We sought the biaxial strain in the (0001) plane at which the minimum direct gap of BN (P6_3/mmc) reaches 3.32 eV within 0.02 eV, using LDA calculations in CP2K 2026.2. Calculations are available only at the following settings: -1.5, 0, +1.5 and +3 %.

At +3 %, the calculation gives 3.22 eV. A value below the target at the limiting setting restricted the search to the settings on the opposite side. Accordingly, 0 % was chosen for the second run, and it gave 3.44 eV. A straight line through the last two runs reaches the target at about +1.6 %. The nearest available setting, +1.5 %, gives 3.33 eV. The result is within the tolerance, so no further runs were required.